## Worked example: searching films with (10-10) faces for a given ionisation energy

Problem: which of 8 films with (10-10) faces has an ionisation energy of 7.0 eV, within 0.1 eV? The ionisation energy is calculated for one candidate at a time with RPBE in SIESTA. Structural relaxation was not part of these runs: it had been done before with PBEsol. For each candidate, the band gap from earlier calculations is listed here.

| candidate | crystal structure | film | band gap (eV) |
|---|---|---|---|
| MgS(10-10) | P6_3mc | 6.9 Å | 3.309 |
| Ge(10-10) | R-3 | 6.4 Å, H-capped | 1.062 |
| K2GeF6(10-10) | P-3m1 | 14.6 Å | 6.173 |
| Sr4Se3S(10-10) | R-3m | 6.3 Å | 1.385 |
| Ga3As2P(10-10) | P6_3mc | 3.4 Å | 2.010 |
| AlGa3In2As6(10-10) | P31m | 6.1 Å | 0.888 |
| SiC(10-10) | P6_3mc | 5.3 Å, H-capped | 3.287 |
| BN(10-10) | wurtzite | 13.2 Å | 3.916 |

Since earlier results for films with (10-10) faces show that a larger band gap mostly comes with a higher ionisation energy, the band gap serves as a guide.

For SiC(10-10), the first candidate, the result is 5.1 eV.

To bring the value up, the next candidate has a larger band gap: K2GeF6(10-10) (6.173 eV). It returns 7.0 eV.

Since this crystal meets the target, the search is complete after two runs.